The task is to find, among 17 crystals that contain aluminium, one with a volume per atom of 22.9 Å³ (within 0.6 Å³). Candidates are calculated one by one using MACE-MPA-0 in MACE 0.3.16.

For guidance, here is the known mean atomic mass of each candidate.

| candidate | structure | mean atomic mass (u) |
|---|---|---|
| LuAlO3 | Imma | 50 |
| Al2Ga2InSb5 | Imm2 | 92 |
| LaY3Al4O12 | Im-3m | 35 |
| AlGa3InSbAs4 | Cm | 77 |
| Ba2ScAl3O8 | P3 | 38 |
| Al5Sb2P3 | C2 | 47 |
| AlGa3Cu4O8 | P-3m1 | 39 |
| Al3NiAg | P3m1 | 50 |
| Al6As4PN | Pm | 42 |
| AlCdNiCu | F-43m | 65 |
| TiAl4Mo | P2/c | 42 |
| AlCu2BC2 | P-6m2 | 31 |
| Sc3AlGa2N6 | C2/m | 32 |
| Al2GaAs2P | I-4m2 | 51 |
| AlAg6Pb | Pmm2 | 110 |
| TiAl4Co2Mo | Pmm2 | 46 |
| GdAl8Fe4 | I4/mmm | 46 |

Among crystals that contain aluminium, a higher mean atomic mass has mostly gone with a larger volume per atom in earlier results. That guides the choice here. The search opens with Al6As4PN, whose volume per atom is 20.4 Å³. That is too low, so next is a crystal with a higher mean atomic mass. This is Al2GaAs2P, at 51 u, and it gives 22.5 Å³. This is the crystal we were looking for, so the search stops here.